Goal: an effective hole mass of 0.69 mₑ for WMoSeS3 (P3m1), within 0.01 mₑ, by adjusting the biaxial strain in the (0001) plane. All runs use PBE+D3(BJ) in the unnamed code. In this workflow I am limited to the settings -1, 0, +1 and +2 %.

The run at 0 % comes first and gives 0.73 mₑ. The value is above the target. With a single run I cannot tell which direction lowers it, so I try -1 % next and get 0.79 mₑ. Drawing a straight line through the last two points, I expect the target at about +0.7 %. The run at +1 %, the nearest setting, gives 0.69 mₑ. This result is close enough to the target of 0.69 mₑ, and I end the search after three runs.